# A search of crystals of two elements for a chosen minimum direct gap

A minimum direct gap of 0.82 eV, within 0.05 eV, is sought among 11 crystals of two elements. The minimum direct gap of each candidate is obtained separately from a PBE+rVV10L calculation in VASP 6.6.1. All structures were first relaxed with PBE+D3(BJ), and the properties were then calculated on those geometries. Already known for all of them, the mean atomic mass is shown in the following table.

```
candidate,structure,mean atomic mass (u)
As2Te3,C2/m,106.5
HfSe2,CdI2 type,112.1
SnSe2,CdI2 type,92.2
MoSe2,P6_3/mmc,84.6
As2S3,C2/m,49.2
Nb2O5,P2_1/m,38.0
WS3,P4/ncc,70.0
InTe,R3m,121.2
ZrCl2,R3m,54.0
GaTe,C2/m,98.7
V2O5,P2_1/m,26.0
```

Among crystals of two elements, a higher mean atomic mass has generally gone together with a smaller minimum direct gap in earlier results, which helps to decide which candidate to try.

The crystal As2Te3 comes first, and its minimum direct gap turns out to be 0.43 eV.

That is too low, so a crystal with a lower mean atomic mass is chosen next: SnSe2, whose mean atomic mass is 92.2 u. It gives 0.79 eV.

This meets the target of 0.82 eV within the tolerance, so this crystal is the match, after two runs.